Target mean nearest-neighbour distance within crystals of the NiAs type that contain palladium

Target: a mean nearest-neighbour distance of 2.640 Å within 0.008 Å, among 8 crystals of the NiAs type that contain palladium. Each candidate is calculated in turn with MACE-MPA-0 in MACE.

Each candidate with its mean atomic mass, known beforehand:

```json
[
  {"candidate": "FePd", "mean atomic mass (u)": 81},
  {"candidate": "PdS", "mean atomic mass (u)": 69},
  {"candidate": "MnPd", "mean atomic mass (u)": 81},
  {"candidate": "PdSb", "mean atomic mass (u)": 114},
  {"candidate": "CoPd", "mean atomic mass (u)": 83},
  {"candidate": "PdBi", "mean atomic mass (u)": 158},
  {"candidate": "NiPd", "mean atomic mass (u)": 83},
  {"candidate": "PdTe", "mean atomic mass (u)": 117}
]
```

Earlier results for crystals of the NiAs type that contain palladium show that a higher mean atomic mass mostly goes with a larger mean nearest-neighbour distance. This guides the choice of candidates.

PdBi first. Its mean nearest-neighbour distance comes out as 2.864 Å. The value is above the target, so the next candidate has a lower mean atomic mass. This is CoPd (83 u), which gives 2.642 Å. Close enough to 2.640 Å, so this is the crystal sought.